Among 11 crystals that contain nitrogen, the search looks for one with a band gap of 1.0 eV (within 0.2 eV). Each candidate is calculated separately with G0W0@PBE in VASP. The geometries were not relaxed with the method used for the values here, but with PBE. For every candidate, the mean atomic mass is already known. It is given in the following table.

```
candidate     structure  mean atomic mass (u)
GaAlN2              R3m                 31.18
Ga3AlN4           P-43m                 36.52
SiGeN2O              Cm                 28.95
GaAlN2            I-42d                 31.18
InBN2              R-3m                 38.41
AlInN2O8             C2                 24.82
TiSiN2O            P2_1                 23.99
GaIn2BN4             Cm                 45.78
YScGa4N6             Cm                 41.40
Sc2AlInN4          Cmmm                 35.97
AlGaInB3P3N3         P3                 31.57
```

Within crystals that contain nitrogen, previous results show an opposite trend between the two properties: as the mean atomic mass increases, the band gap mostly decreases. The next candidate is chosen with this in mind.

First, AlInN2O8 is calculated. Its band gap is 5.5 eV. The last result is too high, so a crystal with a higher mean atomic mass is next: GaIn2BN4, whose mean atomic mass is 45.78 u. It gives 0.9 eV. This is the crystal that was looked for, found after two runs.